Target: a density of 4.386 g/cm³ for Zn3SeS2 (P3m1), within 0.010 g/cm³. Setting varied: biaxial strain in the (11-20) plane. Each run is calculated with Stillinger-Weber in LAMMPS. Only the settings -2.4, -1.2, 0, +1.2 and +2.4 % are supported for runs.

The initial run is made at -1.2 % and gives 4.553 g/cm³.

It is known that stretching a crystal usually lowers its density. As the value so far is too high, 0 % is the appropriate next setting. It yields 4.498 g/cm³.

From the last two runs, a linear estimate places the target at about +2.4 %. At +2.4 %, the nearest setting available, the result is 4.391 g/cm³.

That lies within the tolerance, which ends the search.